**Finding a target density of states near the Fermi level among crystals of two elements**

The question was which of 11 crystals of two elements had a density of states near the Fermi level of 1.15 states/eV per atom, within 0.06 states/eV per atom. We calculated the density of states near the Fermi level one candidate at a time, with BLYP in SIESTA.

Earlier calculations gave the mean nearest-neighbour distance of each candidate. The table lists them.

```
candidate   structure  mean nearest-neighbour distance (Å)
TiB2           P6/mmm                                1.981
VIr            P4/mmm                                2.705
AlNi        CsCl type                                2.541
MoN           WC type                                2.220
Ti3Cu      Cu3Au type                                2.835
Co3Cu            C2/m                                2.502
Hf2Rh          I4/mcm                                2.811
Be5Pd           F-43m                                2.250
Ti3Ag      Cu3Au type                                2.929
TiAl3            Imm2                                2.836
AlCo3            Immm                                2.490
```

For crystals of two elements, earlier data linked mean nearest-neighbour distance and density of states near the Fermi level. A larger mean nearest-neighbour distance mostly came with a higher density of states near the Fermi level. That guided which candidate we tried.

The search began with AlCo3, which gave 1.08 states/eV per atom.

The result was below the target. We chose AlNi, whose mean nearest-neighbour distance was larger at 2.541 Å. It gave 0.42 states/eV per atom.

The result for AlNi moved away from the target. This went against the rule of thumb. So mean nearest-neighbour distance was not all that counted. The search went on. With the result below the target, the search moved to Ti3Ag, whose mean nearest-neighbour distance is larger at 2.929 Å, and obtained 1.90 states/eV per atom.

The linear estimate gave a mean nearest-neighbour distance of about 2.732 Å. VIr, at 2.705 Å, was the nearest candidate left. Its result was 1.19 states/eV per atom.

That result lay within the tolerance. This was the crystal looked for, found after four runs.